### A search among crystals of space group Cmcm for a crystal with a given Debye temperature

This search looks among 10 crystals of space group Cmcm for one whose Debye temperature is 409.48 K within 20.00 K, calculating candidates one by one with r2SCAN in VASP 6.6.1. The mean atomic mass is already known for every candidate and is listed in the table below.

```
candidate  mean atomic mass (u)
CsPbI3                      144
ScVO4                        27
K2NiAs2                      57
VAlO4                        24
VSe                          65
NiB                          35
Al3SbAs2                     59
Hf3AlN                      115
ZrSi2                        49
LaCN2F                       40
```

Since earlier results for crystals of space group Cmcm show a higher mean atomic mass mostly accompanying a lower Debye temperature, the search among them relied on this tendency.

We begin with K2NiAs2, which gives 218.48 K. To raise the result, we choose a crystal with a lower mean atomic mass, VAlO4 at 24 u, which gives 679.28 K. A linear estimate from the last two results places the target near a mean atomic mass of 43 u, so we take LaCN2F, the closest remaining candidate at 40 u, which yields 411.01 K. This crystal therefore meets the target of 409.48 K, which completes the search after three runs.